Sought: one of 9 crystals of space group Pmmm with a longitudinal speed of sound of 9.0 km/s, within 0.2 km/s. Candidates are calculated one at a time with MACE-MPA-0+D3(BJ) in MACE 0.3.16.

The table gives the mean nearest-neighbour distance of every candidate from earlier calculations.

```
candidate	mean nearest-neighbour distance (Å)
CsRbO2	2.212
Sc2AlInN4	2.157
BaSrHfTiO6	2.169
SiGe2SnO8	1.867
SiGeSn2O8	1.890
TiSiO4	1.835
Cs2Sn2I3Br3	3.203
ScAl2InN4	2.155
Si2GeSnO8	1.845
```

Among crystals of space group Pmmm, those with a larger mean nearest-neighbour distance have mostly had a lower longitudinal speed of sound in earlier results, and the search uses this.

For TiSiO4, the first candidate, the longitudinal speed of sound is 10.2 km/s.

This is too high, so the next candidate has a larger mean nearest-neighbour distance: ScAl2InN4, with 2.155 Å. It gives 9.0 km/s.

This is within the tolerance, and the search stops at this crystal after two runs.